# On the share of Ag replaced by Pd at which Ag5Hg4 (I4/mmm) attains a set density

Target: a density of 13.2 g/cm³ for Ag5Hg4 (I4/mmm), within 0.1 g/cm³, reached by adjusting the share of Ag replaced by Pd. Each run is a MACE-MPA-0 calculation in MACE 0.3.16. No settings other than 0, 20, 60, 80 and 100 % are available for runs.

The first run is made at 0 %. Result: 12.3 g/cm³.
The result from the first run, made at one end of the settings, is too low. The search is thus confined to one side, and 20 % follows. The value obtained is 12.6 g/cm³.
A linear estimate from the last two runs puts the target near 60 %. The closest setting available is 60 %, which gives 13.2 g/cm³.
The target of 13.2 g/cm³ is met within the tolerance. The search is complete after three runs.